### Screening crystals that contain gallium to match a target band gap

In this example we had 14 crystals that contain gallium and wanted to find one with a band gap of 1.42 eV, within 0.20 eV. We calculated the band gap with r2SCAN+D3(BJ) in GPAW, one candidate at a time. As a first step, done beforehand, the crystal structures had been relaxed with PBE. We already had the mean atomic mass of all candidates, as shown in the table below.

| candidate | mean atomic mass (u) |
|---|---|
| GaBSbAs (Pmm2) | 69.30 |
| GaInP2 (P-4m2) | 61.62 |
| Ga2InN3 (Cmc2_1) | 49.38 |
| AlGa2As3 (C222) | 65.20 |
| GaP3O9 (Cc) | 23.59 |
| GaPO4 (P3_121) | 27.45 |
| Ga2O3 (C2/m) | 37.49 |
| K4LiGaF8 (C2/m) | 27.50 |
| BaGaCu2 (R-3m) | 83.54 |
| LiGaSe2 (R3m) | 58.65 |
| Al2GaAsP2 (Imm2) | 43.43 |
| Ga2AsP (P3m1) | 61.34 |
| GaCuBTe4 (I-4) | 93.50 |
| GaAlP2 (P-4m2) | 39.66 |

We used a trend seen in earlier results for crystals that contain gallium: those with a higher mean atomic mass mostly had a smaller band gap. This guided which candidate we picked.

1. As the first candidate we took GaP3O9. The result was 5.55 eV.
2. The last value was too high, so we looked for a higher mean atomic mass. With 69.30 u, GaBSbAs fit, and it gave 0.00 eV.
3. A straight line through the last two results put the target at a mean atomic mass of about 57.60 u. Of the candidates left, LiGaSe2 came nearest (58.65 u), and it gave 0.26 eV.
4. Since the value was too low, the next candidate needed a lower mean atomic mass. We took Al2GaAsP2 (43.43 u), which gave 1.81 eV.
5. We drew a straight line through the last two results. It reached the target at a mean atomic mass of about 47.26 u, so we took Ga2InN3, the closest remaining candidate at 49.38 u. It gave 1.31 eV.

Its result fell within the tolerance of the target, and we ended the search after five runs.